# A survey of crystals of space group R-3m for a chosen mean nearest-neighbour distance

To find which of 10 crystals of space group R-3m reaches a mean nearest-neighbour distance of 2.809 Å within 0.050 Å, the candidates are calculated one after another with VASP at the r2SCAN level.

The mean atomic mass of every candidate is already known and is listed in the following table.

| candidate | mean atomic mass (u) |
|---|---|
| Bi4Se3 | 153.3 |
| AgSn | 113.3 |
| Zr3Ge3N8 | 43.1 |
| LiN3 | 12.2 |
| Sn5Te3Se2 | 113.4 |
| LiBiSe2 | 93.5 |
| Y4Hf3SnO14 | 56.1 |
| Cd4TeS3 | 84.2 |
| SiC | 20.0 |
| VGaSe2 | 69.7 |

Since earlier results for crystals of space group R-3m show that those with a higher mean atomic mass mostly have a larger mean nearest-neighbour distance, the mean atomic mass of each candidate offered a guide to where its mean nearest-neighbour distance would lie. Calculated first, Zr3Ge3N8 has a mean nearest-neighbour distance of 1.983 Å. The value lies below the target, which points to a candidate whose mean atomic mass is higher. For AgSn, with 113.3 u, the result is 2.956 Å. A straight line through the last two points indicates a mean atomic mass of about 102.7 u, and LiBiSe2, whose mean atomic mass of 93.5 u is the nearest among the rest, returns 2.867 Å. The linear estimate points to a mean atomic mass of about 80.6 u, and among the crystals still available Cd4TeS3, at 84.2 u, lies closest. It gives 2.780 Å. The crystal thus satisfies the requirement, and the search concluded after four runs.